Using r2SCAN in the unnamed code, we calculate the band gap of 15 crystals that contain oxygen one after the other until one reaches 5.0 eV within 0.2 eV.

The table below lists the mean nearest-neighbour distance for every candidate, taken from earlier calculations.

| candidate | structure | mean nearest-neighbour distance (Å) |
|---|---|---|
| WO3 | Pnma | 1.8996 |
| SiO2 | rutile | 1.7600 |
| SiGeO4 | F-43m | 1.6214 |
| CaMgC2O6 | R-3 | 1.4740 |
| ZnAlGaO4 | R3m | 1.9225 |
| CeO2 | fluorite | 2.3544 |
| Ba2NbGaO6 | P4/mmm | 2.1432 |
| LaCoO3 | R-3c | 2.0230 |
| ScGaB2O6 | R-3 | 1.5135 |
| ZrO2 | rutile | 2.1050 |
| KNbO3 | R3m | 2.0654 |
| InAgO2 | R-3m | 2.1079 |
| ZrTiO4 | Pmma | 2.0111 |
| RbReO4 | I4_1/a | 1.9275 |
| SnO2 | P4_2/nmc | 2.0186 |

The choice of the next candidate follows a trend seen in earlier results for crystals that contain oxygen: a larger mean nearest-neighbour distance mostly comes with a smaller band gap. We take InAgO2 first and obtain a band gap of 0.7 eV. Since the result falls short of the target, the next candidate has a smaller mean nearest-neighbour distance. We take SiGeO4 (1.6214 Å) and find 5.1 eV. The result meets the target of 5.0 eV, so this crystal is the one sought.